The question is which of 13 crystals that contain iron reaches a net spin moment per atom of 1.75 μB within 0.03 μB. Each candidate gets its own WC calculation in FLEUR. The crystal structures were relaxed beforehand with r2SCAN, not with the method used here.

Earlier calculations give the following density of states near the Fermi level for the candidates:

| candidate | DOS within 0.2 eV of the Fermi level (states/eV per atom) |
|---|---|
| Fe3Pd3Pt2 (P-4m2) | 0.912 |
| Fe2PdPt5 (I4/mmm) | 1.127 |
| FeSb (P6/mmm) | 0.921 |
| FePt (CsCl type) | 1.377 |
| Fe2PtPb (F-43m) | 0.563 |
| FePd (CsCl type) | 1.441 |
| MnFe (CsCl type) | 1.235 |
| Fe2PtSi (F-43m) | 0.704 |
| KFe2As2 (I4/mmm) | 0.785 |
| FeNi (CsCl type) | 1.589 |
| Fe2O3 (R-3c) | 1.261 |
| FeTe (NiAs type) | 1.128 |
| Fe3Co2Ni (P4/mmm) | 1.069 |

I rely on a trend seen in earlier results for crystals that contain iron: those with a higher density of states near the Fermi level mostly have a larger net spin moment per atom. The first run, on FeSb, gives 1.14 μB. The result is too low. Next is FePd, whose density of states near the Fermi level is higher at 1.441 states/eV per atom, and it gives 1.70 μB. Going by a straight line through the last two results, the target lies near a density of states near the Fermi level of 1.487 states/eV per atom. The closest remaining candidate is FeNi, at 1.589 states/eV per atom, which gives 1.73 μB. This is the crystal I was looking for.